At which pressure does the mean nearest-neighbour distance of NbC (rock salt) come to 2.222 Å, within 0.001 Å? I answered this with calculations using PBEsol in the unnamed code. Only 0, 1.5, 3 and 6 GPa can be used as settings.

The first run, at 3 GPa, gives 2.218 Å.

At this point the result was too low. It is known that pressure usually brings the atoms closer together, so the next run used 1.5 GPa and gave 2.222 Å.

This is within the tolerance of the target, so I stopped the search here.